**Adjusting pressure to reach a set lattice parameter b for Si5Sn2C (Cmm2)**

Search over the pressure for Si5Sn2C (Cmm2), target lattice parameter b 7.6828 Å, tolerance 0.0050 Å. Method PBEsol, program GPAW 26.7.0. Runs can be set up at 0, 1, 2, 3 and 4 GPa. Intermediate settings are not possible.

First run at 0 GPa: 7.7531 Å. So far the value is too high. The next run uses 1 GPa, chosen because pressure usually shortens the lattice parameters. It gives 7.7259 Å. From a linear estimate through the last two points, the target lies at about 2.6 GPa. The nearest setting available is 3 GPa, which gives 7.6716 Å. Bracket 1 GPa to 3 GPa. Intermediate run at 2 GPa: 7.6975 Å. Search ended without a match. The results for 2 GPa and 3 GPa, which are neighbouring settings, lie on either side of 7.6828 Å, both outside tolerance. 3 GPa is closest at 7.6716 Å. Interpolated setting for the target: about 2.6 GPa.

The table gives every run in order of execution.

| pressure (GPa) | b (Å) |
|---|---|
| 0 | 7.7531 |
| 1 | 7.7259 |
| 3 | 7.6716 |
| 2 | 7.6975 |